Calculations with PBE in Quantum ESPRESSO 7.5 are used to determine the strain along [100] under uniaxial stress at which HfSnO4 (Cmmm) has a minimum direct gap of 2.519 eV, to within 0.020 eV. Structural relaxation had been carried out beforehand with PBEsol, and these structures were used without change. It should be kept in mind that the calculations were restricted to -2.4, -1.2, 0, +1.2 and +2.4 %.

A first calculation at 0 % gives a value of 2.442 eV. The value lies below the target. Since one run alone cannot show the direction, we try -1.2 % next and obtain 2.520 eV. That result is close enough to the target, so no further runs are needed. In total the search took two runs.